Runs with PBE in SIESTA 5.4.2 search for the share of Se replaced by Te that brings the volume per atom of CsYCdSe3 (Cmcm) to 36.6 Å³, within 0.3 Å³. The available settings are 0, 16.7, 66.7, 83.3 and 100 %, and nothing in between can be run.

At 100 %, the first result is 38.8 Å³.

Already at an end of the range, the first run gave a value that is too high. That leaves settings on one side only. Next is 83.3 %, which gives 37.4 Å³.

From the last two runs, a linear estimate gives roughly 74 %. 66.7 % is the nearest setting on offer, and it yields 36.1 Å³.

Between 66.7 % and 83.3 %, two neighbouring settings, the result passes 36.6 Å³. Neither is close enough. 66.7 % is nearest, with 36.1 Å³. By a straight line, the target would be reached at about 73 %.

Every run mentioned so far is collected in the following table, first to last.

| share replaced (%) | volume per atom (Å³) |
|---|---|
| 100 | 38.8 |
| 83.3 | 37.4 |
| 66.7 | 36.1 |